Among 15 crystals of space group P4/nmm, I looked for a minimum direct gap of 5.4 eV to within 0.2 eV, calculating one candidate at a time with WC in FLEUR. The structures themselves come from an earlier relaxation with r2SCAN.

Here is the mean atomic mass of each candidate, known in advance:

| candidate | mean atomic mass (u) |
|---|---|
| SrClF | 47.4 |
| BaClF | 63.9 |
| PbClF | 87.2 |
| Pb2SeS | 131.4 |
| SrAgSCl | 65.8 |
| BaCdAsF | 85.9 |
| BaZnAsF | 74.2 |
| BaScGeF | 68.5 |
| SrAgSF | 61.6 |
| NaMgSb | 56.4 |
| CaClF | 31.5 |
| CuBiSeO | 91.9 |
| SnClF | 57.7 |
| ScInN2 | 46.9 |
| BaMgAsF | 63.9 |

In earlier results for crystals of space group P4/nmm, a higher mean atomic mass is mostly paired with a smaller minimum direct gap. I used that pattern to decide which candidate to try.

1. I began with BaZnAsF and got 0.2 eV.
2. The value is too low, so the next candidate has a lower mean atomic mass: CaClF, at 31.5 u, giving 5.6 eV.

That meets the target of 5.4 eV, so this crystal is the one.